We search 12 crystals of space group C2/c that contain oxygen for a band gap of 1.445 eV, within 0.200 eV. Each candidate is calculated in turn with PBE in Quantum ESPRESSO 7.5.

The table below gives the known mean atomic mass of each candidate.

```
candidate  mean atomic mass (u)
Li2PbO2                      51
Li2PbO3                      45
AuAsO4                       56
TaNbH2O6                     37
ScNbO4                       34
MgH2SeO5                     21
HfSi2O6                      37
Li2CO3                       12
SiO2                         20
AgAsO3                       46
CaAg2O2                      58
MgRuO3                       35
```

Earlier work on crystals of space group C2/c that contain oxygen shows a trend. A higher mean atomic mass mostly comes with a smaller band gap. The next candidate is chosen with this in mind. TaNbH2O6 is calculated first. It gives 3.702 eV. This is too high. So a crystal with a higher mean atomic mass is next: AuAsO4, with a mean atomic mass of 56 u. It gives 1.830 eV. This lies above the target. We therefore try CaAg2O2, whose mean atomic mass is higher, at 58 u. Its result is 1.339 eV. This is the crystal that was sought.